The target is a band gap of 2.54 eV within 0.10 eV. Candidates are 13 crystals of three elements, calculated successively with PBE in GPAW 26.7.0. Geometries come from an earlier relaxation with r2SCAN.

The mean atomic mass, already known, is listed for each candidate:

| candidate | structure | mean atomic mass (u) |
|---|---|---|
| CdCO3 | R-3c | 34 |
| MgGeN2 | R-3m | 31 |
| Ca2OF2 | Cmmm | 27 |
| Cd2TeSe | P3m1 | 108 |
| CsGeBr3 | cubic perovskite | 89 |
| MgGeO2 | R-3m | 32 |
| Mg2SeS | P3m1 | 40 |
| Hg3TeSe2 | P6_3mc | 148 |
| SiGe5Sn2 | P3m1 | 79 |
| Pt6Si2Ge | P-6 | 144 |
| CdCu2S2 | I4/mmm | 61 |
| ZnIn2Te4 | I-42m | 115 |
| ReWO6 | Cmmm | 58 |

Earlier results for crystals of three elements show that a higher mean atomic mass mostly goes with a smaller band gap, which guides the choice.

We start with ReWO6, whose band gap comes out as 0.00 eV. Since the value lies below the target, we turn to Ca2OF2, whose mean atomic mass is lower at 27 u. It gives 3.02 eV. A linear estimate places the target near a mean atomic mass of 32 u. The closest remaining candidate, MgGeO2 at 32 u, yields 0.94 eV. The value is too low. MgGeN2, with a lower mean atomic mass (31 u), gives 2.49 eV. This is the crystal sought, found after four runs.